The aim here is to find the biaxial strain in the (001) plane at which the mean nearest-neighbour distance of TiTaNbCo9 (P4mm) reaches 2.5165 Å, within 0.0050 Å. This is done with calculations using PW91 in SIESTA 5.4.2. It should be kept in mind that runs are possible only at -2, -1, 0, +1 and +2 %.

The search starts at +1 %, where the result is 2.5391 Å.

The current result is too high. From physics it is known that stretching a crystal usually moves its atoms apart. Following this, the next run used -1 % and gave 2.5248 Å.

From the last two runs, a straight line would reach the target near -2.2 %. Since the nearest available setting is -2 %, the next run uses it and gives 2.5013 Å.

No setting gives a result within the tolerance. The settings -2 % and -1 % are next to each other, and the target of 2.5165 Å falls between their results. Of the two, -1 % comes closest with 2.5248 Å, and a linear interpolation places the target at roughly -1.4 %.